# Finding the biaxial strain in the (10-10) plane that gives KLaO2 (R-3m) a chosen maximum zone-centre phonon frequency without LO shift

We want the biaxial strain in the (10-10) plane at which KLaO2 (R-3m) has a maximum zone-centre phonon frequency without LO shift of 421.4 cm⁻¹, give or take 0.6 cm⁻¹, and find it with LDA in VASP. The runs are restricted to 0, +1.2, +2.4 and +3.6 %. No other settings can be used.

The first run, at +3.6 %, gives 409.7 cm⁻¹. The first setting tried sits at the edge of the range, and the result was too low. Only settings on one side are left to try. +1.2 % comes next and yields 417.4 cm⁻¹. Drawing a straight line through the last two results puts the target at roughly 0.0 %. We therefore run at 0 %, the closest setting available, and get 421.8 cm⁻¹. This meets the target of 421.4 cm⁻¹ within the tolerance, so no further runs are needed.